NbMo3C2N2 (P3m1): setting the uniaxial stress by strain along [11-20] under uniaxial stress

Target: a uniaxial stress of −7.20 GPa ± 0.70 GPa for NbMo3C2N2 (P3m1), by adjusting the strain along [11-20] under uniaxial stress. Calculations: MACE-MPA-0, MACE 0.3.16. Runs are only possible at the settings -1.6, -0.8, +0.8 and +1.6 %.

The search begins at +1.6 %, with a result of 6.42 GPa. The current result is too high, and more stretching needs more tensile stress. The search therefore moves to +0.8 % and obtains 3.28 GPa.

From a linear estimate the target lies at about −1.87 %. Running at the nearest setting, −1.6 %, yields −7.04 GPa. That is close enough to the target of −7.20 GPa, and no further runs are needed.